**Finding a crystal of the required minimum direct gap among crystals that contain indium**

This search goes through 14 crystals that contain indium one at a time, calculating the minimum direct gap with HSE06 in the unnamed plane-wave code, until one reaches 0.58 eV within 0.10 eV. These runs used structures relaxed previously with r2SCAN. For guidance, the known mean atomic mass of each candidate:

```
candidate   structure  mean atomic mass (u)
Ga4In3As7         R3m                  82.0
ZnIn2F4        I4/mmm                  53.0
YIn3O6             R3                  52.9
LiInTe2          P3m1                  94.2
ScAl2InO6          Cm                  31.0
In2SnTe         I-42d                 119.0
MgGaInO4          R3m                  39.0
Al3GaInN5         R3m                  33.6
Ga2In3P5         Imm2                  63.9
In6SbAs2P3       P31m                  87.8
Hf2InPt2Sb      I-42d                 164.0
AlInBAs3           Cm                  62.9
Al3GaInP5         R3m                  42.0
Sc3GaInN5         R3m                  38.9
```

Among crystals that contain indium, a higher mean atomic mass has mostly gone with a smaller minimum direct gap in earlier results. The search uses this as a guide. Starting with Sc3GaInN5: 2.93 eV. Since that is too high, In6SbAs2P3 is run next for its higher mean atomic mass (87.8 u). It gives 0.57 eV. That is the one. Two runs in all.